## Biaxial strain in the (0001) plane as a means of setting the density of AlGa2In2As5 (R3m)

Using UPET with PET-MAD-S 1.6, we determine the biaxial strain in the (0001) plane at which the density of AlGa2In2As5 (R3m) comes to 5.10 g/cm³, allowing a tolerance of 0.01 g/cm³. Runs are limited to 0, +1, +2 and +3 %, and no intermediate settings are available.

A first calculation is made at +2 % and gives 4.96 g/cm³. Physically, stretching a crystal usually lowers its density. As the value so far is too low, the next run was made with +1 %, which yields 5.03 g/cm³. A straight line through the last two runs reaches the target at about 0.0 %. The nearest available setting is 0 %, which gives 5.11 g/cm³. This lies within the tolerance, and the search is complete after three runs in total.

The runs described above are listed in the table below in the order in which they were carried out.

```
strain (%)	density (g/cm³)
2	4.96
1	5.03
0	5.11
```